Matching a set density of states near the Fermi level for Nb2VMo3S12 (single layer) by varying the biaxial strain in its plane

Runs with PBE in the unnamed plane-wave code are used to determine the biaxial strain in its plane at which Nb2VMo3S12 (single layer) has a density of states near the Fermi level of 0.521 states/eV per atom, within 0.008 states/eV per atom. Results can only be obtained for -3, -1.5, 0, +1.5 and +3 %.

The initial calculation, at 0 %, returns 0.484 states/eV per atom. Too low, but with only one point the direction is unclear. A second run at +3 % gives 0.428 states/eV per atom.

On a linear estimate from the two latest runs, the target lies near -2.0 %. The nearest setting is -1.5 %, giving 0.523 states/eV per atom. The target is met at -1.5 %, where the value is 0.523 states/eV per atom. The search took three runs.